For AlBN2 (P3m1), the share of Al replaced by Ga is varied until the calculated lattice parameter c equals 4.67 Å within 0.01 Å. All runs use PBEsol in VASP 6.6.1. Calculations are available only at the settings 0, 33.3, 66.7 and 100 %.

Starting at 100 %, the calculation produces 4.78 Å. First run: extreme setting, value too high. Only the settings on one side remain, so 66.7 % comes next. Result: 4.75 Å. Since the previous step was in the right direction but too short, the search goes further, to 0 %, where the result is 4.67 Å. Since this value is within the tolerance of the target value, no further runs are needed.

For reference, the runs described above are given below in the order in which they were made.

```
share replaced (%)  c (Å)
100                  4.78
66.7                 4.75
0                    4.67
```